## Looking through crystals that contain calcium for the right band gap

Which of these 14 crystals that contain calcium has a band gap of 1.626 eV, within 0.200 eV? I calculated the band gap one candidate at a time with PBEsol in VASP.

We already have the formation energy for all candidates from earlier calculations:

```
candidate   structure  formation energy (eV/atom)
CaZr2PbO6        Cmmm                       −2.96
CaLiAlF6         P312                       −3.61
CaMgO2           P3m1                       −2.71
BaCaPd4P4      I4/mmm                       −0.83
CaYAsS         P4/mmm                       −1.84
CaNbSnPbO6      F-43m                       −2.10
CaZnSO           Pmm2                       −1.56
CaHfN2         P4/nmm                       −1.55
CaNi4Si2Pb      P-6m2                       −0.39
CaCd3F8         Pm-3m                       −2.62
Ca4IBr7            Cm                       −2.13
CaGa2        I4_1/amd                       −0.50
Ca6As2TeC      P4/mmm                       −0.29
Ca2ScBiO6      P4/mmm                       −2.33
```

For crystals that contain calcium, previous results show the band gap is mostly smaller where the formation energy is higher. We use this to pick the next candidate.

I started with Ca4IBr7, which gives a band gap of 3.906 eV.

That's too high, so next is a crystal with a higher formation energy: BaCaPd4P4, at −0.83 eV/atom. It gives 0.000 eV.

A straight line through the last two results puts the target at a formation energy of about −1.37 eV/atom. Among the remaining candidates, CaHfN2 comes nearest, at −1.55 eV/atom. It gives 1.673 eV.

This crystal fits the target of 1.626 eV. The search ends here.